## Determination of the biaxial strain in the (0001) plane at which SiO2 (P3_121) attains a specified minimum direct gap

This record addresses the following question: at which biaxial strain in the (0001) plane does the minimum direct gap of SiO2 (P3_121) reach 6.06 eV, within 0.01 eV? The answer is determined by calculations with PBEsol in VASP 6.6.1. Results exist for the settings -2.4, -1.2, 0, +1.2 and +2.4 % only. Intermediate settings were not computed.

A first calculation at 0 % gives 5.99 eV. The value is too low, and a single point does not indicate the direction of change. A second run at +1.2 % gives 5.95 eV. From the last two points, a linear estimate puts the target at roughly -2.1 %. The nearest setting is -2.4 %, where the result is 6.06 eV. The result is close enough to 6.06 eV, so no further runs are needed. The search took three runs.